This search concerns W4Si3Ge5 (Imm2): which pressure brings its density to 12.18 g/cm³, within 0.04 g/cm³? Each run is a calculation with PBEsol in the unnamed code. The available settings are limited to 0, 5, 10 and 15 GPa, and no runs can be made at other values.

At 0 GPa, the first calculation yields 11.43 g/cm³.
As pressure raises the density, and the present result is too low, the setting 5 GPa lies on the appropriate side. Its run gives 11.69 g/cm³.
From a straight line through the last two points, about 14.4 GPa is expected to meet the target. The nearest setting is 15 GPa, and it gives 12.17 g/cm³.
The result lies within the tolerance of the target value, so the search is complete after three runs.